Searching films with (010) faces for a target ionisation energy

This search goes through 14 films with (010) faces until one reaches an ionisation energy of 7.561 eV within 0.100 eV. Calculations use HSE06@PBE in GPAW 26.7.0, one candidate at a time. Before these calculations, all structures had been relaxed with PBE. The band gap of each candidate is known from earlier calculations:

```
candidate        crystal structure             film  band gap (eV)
BaI2(010)                     Pnma            5.4 Å           5.19
Ga3AlN4(010)                    Cm            6.4 Å           3.19
AlGa3InAs5(010)                 Cm            4.1 Å           2.28
Si2GeN4(010)                P2_1/m            4.5 Å           1.76
Si2N2O(010)                 Cmc2_1           11.1 Å           4.53
ZrGeO4(010)                   Cmmm           10.1 Å           2.47
GeSn2Te2Se(010)             P2_1/m            4.3 Å           1.26
ZrHfO4(010)                   Pmmn            7.2 Å           5.47
Cd2SnO4(010)                  Pbam           15.2 Å           1.73
SiGeO4(010)               P2_12_12            7.0 Å           4.55
MgSiAs2(010)                Pna2_1            4.2 Å           2.07
AlGaTlP3(010)                 Imm2            8.0 Å           1.80
Si2Ge3Sn(010)                 Imm2  6.1 Å, H-capped           1.46
MgZnO2(010)                     Cm            6.6 Å           3.81
```

Previous results for films with (010) faces show band gap and ionisation energy rising together in most cases, with a larger band gap usually paired with a higher ionisation energy. This guides the selection. The search begins with Cd2SnO4(010), whose ionisation energy is 7.118 eV. The result is below the target. We move to a larger band gap and try AlGa3InAs5(010) (2.28 eV), which gives 5.699 eV. This runs against the rule of thumb. The result for AlGa3InAs5(010) lies further from the target, so the band gap does not tell the whole story. Since the value is too low, we choose SiGeO4(010), whose band gap is larger at 4.55 eV. The result is 8.543 eV. The last two results, on a straight line, reach the target at a band gap of about 3.77 eV. We take MgZnO2(010) (3.81 eV), the nearest remaining, and get 7.201 eV. The value falls short. Si2N2O(010), with a larger band gap of 4.53 eV, is tried next and gives 7.522 eV. This crystal meets the target of 7.561 eV within tolerance, so the search stops.